This page records a search for the strain along [0001] under uniaxial stress that brings the minimum direct gap of Mg2Zn3CdO6 (R3) to 1.276 eV (tolerance 0.006 eV), using TPSS as implemented in VASP. Structural relaxation was carried out beforehand with PBEsol, and the resulting structures were used without further change. The available settings are limited to -1.2, 0, +1.2 and +2.4 %.

The first run, at 0 %, gives 1.319 eV. The result lies too high, and one run alone does not indicate the direction of change. A second calculation at +2.4 % yields 1.259 eV.

The last two runs, joined by a straight line, point to approximately +1.7 %. At +1.2 %, the closest available setting, the value is 1.290 eV. The search ends without a setting that satisfies the tolerance. The target, 1.276 eV, falls between the results for the adjacent settings +1.2 % and +2.4 %. Of these, +1.2 % comes closest, giving 1.290 eV. Interpolating linearly, the target would be reached at approximately +1.7 %.

For reference, the runs are summarised below in the order of their execution.

| strain (%) | minimum direct gap (eV) |
|---|---|
| 0 | 1.319 |
| 2.4 | 1.259 |
| 1.2 | 1.290 |